A survey of crystals that contain aluminium for a chosen effective electron mass

We seek, among 9 crystals that contain aluminium, a crystal whose effective electron mass equals 0.177 mₑ to within 0.010 mₑ, calculating the effective electron mass of each candidate in turn with GPAW using SCAN. Before these calculations, all structures were relaxed using PBE. The minimum direct gap of each candidate is known from earlier calculations and is listed in the following table.

| candidate | minimum direct gap (eV) |
|---|---|
| AlGa2AsP2 (P3m1) | 1.465 |
| AlAgTe2 (I-42d) | 1.364 |
| Al2AsP (R3m) | 2.605 |
| Al3GaS6 (R3) | 2.486 |
| AlGa2SbP2 (I-4m2) | 0.664 |
| AlGaInN3 (Cm) | 1.621 |
| Ga3AlAs4 (Pm) | 0.674 |
| YScAlInO6 (R3) | 4.418 |
| AlGaIn2O6 (R3) | 2.558 |

For crystals that contain aluminium, earlier results show that the minimum direct gap and the effective electron mass mostly rise together, with a larger minimum direct gap usually coinciding with a larger effective electron mass, and the search made use of this. The search starts with YScAlInO6, for which the calculation gives 0.464 mₑ. Too high a result leads next to Al2AsP, whose minimum direct gap of 2.605 eV is smaller, and the calculation gives 0.322 mₑ. Drawing a straight line through the two most recent results places the target at a minimum direct gap of roughly 0.754 eV, which leads to Ga3AlAs4 (0.674 eV) and a result of 0.048 mₑ. A straight line through the last two points indicates a minimum direct gap of about 1.583 eV, and AlGaInN3, whose minimum direct gap of 1.621 eV is the nearest among the rest, returns 0.177 mₑ. This value matches the target of 0.177 mₑ within the tolerance, so this crystal is the one sought.